The question was which of 12 crystals that contain selenium has a minimum direct gap of 1.02 eV, within 0.04 eV. The minimum direct gap had to be calculated with PBEsol in Elk 10.4.9 for one candidate at a time. For the structures themselves, I relied on an earlier relaxation with PBE.

The mean atomic mass is already known for every candidate and is listed below:

```
candidate    structure  mean atomic mass (u)
CdSe       zinc blende                 95.69
Zn2SeS            P3m1                 60.45
ZrHfSe4           Pmmn                 97.60
Pb3Se2S           Immm                135.27
Cd5Te3Se2        I-4m2                110.28
Pb2SeS            R-3m                131.36
Zn2SeS           P-4m2                 60.45
Bi2SeO2         I4/mmm                105.79
ZnCdSe2            R3m                 83.93
MgSe       zinc blende                 51.64
MgPbSeS            R3m                 85.63
MgGeSeS            R3m                 51.99
```

Earlier results for crystals that contain selenium show that those with a higher mean atomic mass mostly have a smaller minimum direct gap. I used this to guide the choice of candidates. I began with MgSe, whose minimum direct gap came out as 2.39 eV. As the value was too high, I moved to Cd5Te3Se2, whose mean atomic mass of 110.28 u is higher. It gave 0.32 eV. A straight line through the last two results puts the target at a mean atomic mass of about 90.45 u. Of the candidates left, MgPbSeS comes nearest, at 85.63 u, and it gave 1.04 eV. This is the crystal sought. The search took three runs in total.